Target: a volume per atom of 20.02 Å³ for Zn3SeS2 (Imm2), within 0.04 Å³. The setting varied is biaxial strain in the (010) plane, and each run uses PBEsol in VASP. No settings other than -3, -2, -1 and 0 % are available for calculation.

The search starts at −2 %, which gives 19.76 Å³. With the result too low and given that stretching a crystal usually gives it more volume, the search moves to −1 %: 20.00 Å³. This meets the target: 20.00 Å³ at −1 %, after two runs.